For Ga6PN5 (P31m), the aim is to locate the biaxial strain in the (0001) plane at which the mean nearest-neighbour distance equals 1.9902 Å within 0.0006 Å. The runs below were done with PBEsol in VASP. Calculations for this entry are available only at 0, +0.5, +1 and +1.5 %.

A first calculation at 0 % returns 1.9818 Å. The value so far is too low, and since stretching a crystal usually moves its atoms apart, the next setting to try is +0.5 %, which gives 1.9858 Å. A straight line through the last two runs reaches the target at about +1.05 %. The nearest available setting is +1 %, which gives 1.9899 Å. The value is close enough to the target of 1.9902 Å, which ends the search after three runs.